**Target in-plane stress of AlGa7N8 (P3m1): scan over biaxial strain in the (0001) plane**

The task was to find the biaxial strain in the (0001) plane at which the in-plane stress of AlGa7N8 (P3m1) reached -4.701 GPa, within 0.900 GPa. This was answered with calculations using PBEsol in VASP. Runs could be carried out only at -2, -1, +1 and +2 %.

At -2 %, the first calculation gave -9.318 GPa. The next setting followed from physics: more stretching needs more tensile stress. As the value was too low, we ran +1 %, which gave 4.177 GPa.

The last two runs, joined by a straight line, pointed to about -1.0 %. The next run was therefore made at -1 %, the nearest available setting, and gave -4.497 GPa. This was close enough to the target, and we stopped the search at that point.